The biaxial strain in the (001) plane is varied until the calculated band gap of MgCd2Se2S (Imm2) comes within 0.004 eV of 1.178 eV. All runs use PBE in VASP. Calculations can be carried out only at the following settings: -3.6, -2.4, -1.2 and 0 %.

The search begins at 0 %, where the result is 1.185 eV. At the limit of the range the value obtained was higher than required. The search therefore moves inward to -2.4 %, for which the calculation gives 1.119 eV. The results at -2.4 % and 0 % bracket the target. The intermediate setting -1.2 % gives 1.167 eV. Between the adjacent settings -1.2 % and 0 % the calculated value passes the target of 1.178 eV, but neither result is within the tolerance. Interpolating linearly gives an estimated setting of about -0.5 %. The closest result obtained is that for 0 %, 1.185 eV.

The following table gives all runs in order of execution.

| strain (%) | band gap (eV) |
|---|---|
| 0 | 1.185 |
| -2.4 | 1.119 |
| -1.2 | 1.167 |